This section locates the biaxial strain in the (0001) plane at which the calculated density of CrSe2 (CdI2 type) equals 5.96 g/cm³, within 0.01 g/cm³. All runs use rev-vdW-DF2 in VASP. Calculations are available only at -1.5, -0.75, 0, +0.75 and +1.5 %.

A first calculation at 0 % returns 5.88 g/cm³. The value obtained so far is too low. It is known that stretching a crystal usually lowers its density, so the search moves to -1.5 % and obtains 5.96 g/cm³. This value falls inside the tolerance, which concludes the search.